## A crystal with the wanted band gap among crystals of space group P2_1/m

Among 14 crystals of space group P2_1/m, I looked for one with a band gap of 0.60 eV, within 0.10 eV, calculating one at a time with PBE+D3(BJ) in the unnamed plane-wave code. I have listed the mean nearest-neighbour distance for every candidate below, as known from earlier calculations.

<table>
<tr><th>candidate</th><th>mean nearest-neighbour distance (Å)</th></tr>
<tr><td>WMoTe4</td><td>2.738</td></tr>
<tr><td>Ga3InSe4</td><td>2.490</td></tr>
<tr><td>V2O5</td><td>1.699</td></tr>
<tr><td>MgSnO2</td><td>2.041</td></tr>
<tr><td>ZnSn2O3</td><td>2.082</td></tr>
<tr><td>SnTeS</td><td>2.718</td></tr>
<tr><td>BiSbS3</td><td>2.666</td></tr>
<tr><td>Nb2O5</td><td>1.843</td></tr>
<tr><td>MoSnTe4</td><td>2.824</td></tr>
<tr><td>VSnSeS3</td><td>2.435</td></tr>
<tr><td>Ta2O5</td><td>1.859</td></tr>
<tr><td>SiGeSe2S2</td><td>2.386</td></tr>
<tr><td>TiS3</td><td>2.253</td></tr>
<tr><td>HfTeSe</td><td>2.730</td></tr>
</table>

To choose, I relied on what earlier results show for crystals of space group P2_1/m: where the mean nearest-neighbour distance is larger, the band gap is mostly smaller.

Starting with MoSnTe4, I got a band gap of 0.00 eV. That is too low, so the next candidate needed a smaller mean nearest-neighbour distance: BiSbS3, with 2.666 Å. It gave 0.49 eV. Since the result was too low, I moved to a crystal with a smaller mean nearest-neighbour distance, Ga3InSe4 (2.490 Å), and got 0.65 eV. That puts it within the tolerance, so I stopped the search with this crystal.